Which of the crystals of space group Fmm2 has the wanted mean nearest-neighbour distance

Out of 10 crystals of space group Fmm2, we want one whose mean nearest-neighbour distance comes to 2.608 Å, with a tolerance of 0.020 Å. The mean nearest-neighbour distance is computed with MACE-MPA-0 in MACE, one candidate after another.

The table below lists the mean atomic mass of each candidate, which is already known.

| candidate | mean atomic mass (u) |
|---|---|
| Fe3NiB2 | 41.3 |
| VWMoSi6 | 55.5 |
| Nb4CN3 | 53.2 |
| Hf4TaNb2VN8 | 77.7 |
| In2CdTe2Se2 | 107.9 |
| AlGaIn2Sb2As2 | 90.0 |
| Al8CoNiCu4Pt2 | 61.1 |
| Si3CO8 | 18.7 |
| Zr3MoSi2 | 71.0 |
| CdRh2Pb3 | 156.6 |

The choice is guided by what earlier results show for crystals of space group Fmm2: where the mean atomic mass is higher, the mean nearest-neighbour distance is mostly larger as well.

1. We start with Fe3NiB2, which gives 2.146 Å.
2. To bring the result up, we choose AlGaIn2Sb2As2, whose mean atomic mass of 90.0 u is higher. Its result is 2.607 Å.

This is the crystal we were looking for, so the search stops here.